## On the biaxial strain in the (110) plane at which ZrO2 (P4_2/nmc) attains a set minimum direct gap

The search concerns ZrO2 (P4_2/nmc): which biaxial strain in the (110) plane gives a minimum direct gap of 6.10 eV, within 0.02 eV? It is carried out with HSE06@PBE in GPAW. Structures were relaxed beforehand with PBE, not with the method used here. Only the settings -3.6, -2.4, -1.2 and 0 % can be used for runs.

A first run at 0 % gives 6.14 eV. An extreme setting was used first and produced a result above the target. Only one side of the range is left to search. -2.4 % gave 5.98 eV. The target is enclosed by the runs at -2.4 % and 0 %, so -1.2 % is run next and gives 6.09 eV. The target is reached within the tolerance, and the search is stopped. Interpolation between runs puts exactly 6.10 eV at about -0.96 %.